The goal is to find which of 12 crystals that contain selenium has a band gap of 2.423 eV, within 0.090 eV. The band gap is calculated with LDA in Quantum ESPRESSO, one candidate at a time. The crystal structures had been relaxed with r2SCAN before these calculations. The mean atomic mass is already known for every candidate. It is listed in the table below.

| candidate | structure | mean atomic mass (u) |
|---|---|---|
| ZnCd4SeS4 | Cm | 72.22 |
| CdPbSeS | P3m1 | 107.66 |
| CdPbTeSe | R3m | 131.55 |
| CuRh2Se4 | spinel | 83.61 |
| AlSe | Pnnm | 52.98 |
| Na4Mg2SeS3 | Fmm2 | 31.57 |
| CdPb2SeS2 | I4/mmm | 111.65 |
| MgGa2Se4 | I-42m | 68.52 |
| Mg3CdSeS3 | Amm2 | 45.06 |
| MgPb2SeS2 | I4/mmm | 96.97 |
| Na4Mg2SeS3 | P1 | 31.57 |
| Al2CdSe4 | I-4 | 68.89 |

The choice of candidate follows earlier results. For crystals that contain selenium, the band gap mostly falls as the mean atomic mass rises.

The search begins with ZnCd4SeS4. Its band gap is 0.668 eV.

This result is too low. So the next candidate should have a lower mean atomic mass. I chose Na4Mg2SeS3 (Fmm2), with a mean atomic mass of 31.57 u. It gives 2.417 eV.

This crystal meets the target. No further candidates need to be checked.